Identifying a crystal with a required density among crystals that contain silicon

The aim of this search is to identify, among 14 crystals that contain silicon, one whose density equals 2.8 g/cm³ to within 0.3 g/cm³. Each candidate was calculated individually with MACE at the MACE-MPA-0 level.

For all candidates, the mean atomic mass is available beforehand, as listed below.

| candidate | structure | mean atomic mass (u) |
|---|---|---|
| LaCo2SiGe | I4mm | 71.50 |
| Ta2Si3C5 | P3m1 | 50.62 |
| CaLi2Si | Heusler | 20.51 |
| MgTa2SiO8 | P2 | 45.19 |
| ZrHfSiC | Pmc2_1 | 77.45 |
| CoSi | NiAs type | 43.51 |
| Ca2Si | P6_3/mmc | 36.08 |
| Ti3MoSi4 | Pm | 43.99 |
| Si3C | C2 | 24.07 |
| SrSi2 | CdI2 type | 47.93 |
| Al4CoNi3Si4 | P2_1/m | 37.94 |
| HfTa2SiC2 | P3m1 | 98.75 |
| CoNiPd2Si2Sn2 | Pm | 78.01 |
| NbSiO4 | P2 | 30.83 |

Previous results for crystals that contain silicon show a general tendency for the density to be higher when the mean atomic mass is higher, and candidates were chosen with this in mind.

Starting with Al4CoNi3Si4, the calculated density is 4.5 g/cm³. As the result exceeds the target, we turned to Si3C, whose mean atomic mass is lower (24.07 u). The calculated value is 2.6 g/cm³. Its value matches the target of 2.8 g/cm³ within the tolerance, so this is the crystal being looked for.